The task is to find which of 15 crystals of space group P1 has a Debye temperature of 832.24 K, to within 20.00 K. The Debye temperature is calculated for one candidate at a time with PET-MAD-S 1.6 in UPET 0.3.1.

Earlier calculations give the following values of volume per atom for the candidates.

| candidate | volume per atom (Å³) |
|---|---|
| Al7GaP4N4 | 14.8 |
| Ta2NbW3C5 | 11.3 |
| In10SbAs6P3 | 28.2 |
| AlTlCu2SeS3 | 21.0 |
| AlGaIn6P8 | 24.3 |
| Al5InSbAs3P2 | 24.0 |
| Li2AsPSe4 | 22.3 |
| AlGaCu2SeS3 | 19.2 |
| Zn2Ge2SbAsP2 | 22.5 |
| Cu3SbS4 | 19.0 |
| AlInCu2SeS3 | 20.5 |
| Ga2In2SbAsP2 | 25.6 |
| Ga3In2AsN4 | 14.8 |
| Mg4Si3GeN8 | 10.9 |
| MgIn2SnAs4 | 28.1 |

Earlier results for crystals of space group P1 show that those with a larger volume per atom mostly have a lower Debye temperature. This guides the choice of candidates.

We began with Cu3SbS4, which gives 234.09 K. This is below the target, so a crystal with a smaller volume per atom was chosen next: Mg4Si3GeN8, whose volume per atom is 10.9 Å³. It gives 818.29 K. This crystal meets the requirement, and no further candidates need checking.